## In8TeSe6S (Cm): biaxial strain in the (100) plane required for a target volume per atom

The task is to find the biaxial strain in the (100) plane that brings the volume per atom of In8TeSe6S (Cm) to 29.11 Å³, within 0.06 Å³, with PBE+D3(BJ) calculations in the unnamed plane-wave code. No settings other than -1.6, -0.8, 0, +0.8 and +1.6 % were accessible to the calculations.

The first run, at 0 %, gives 29.70 Å³.

The value so far is too high. Since stretching a crystal usually gives it more volume, the next setting is −1.6 %, which gives 29.11 Å³.

This is close enough to the target, and two runs suffice.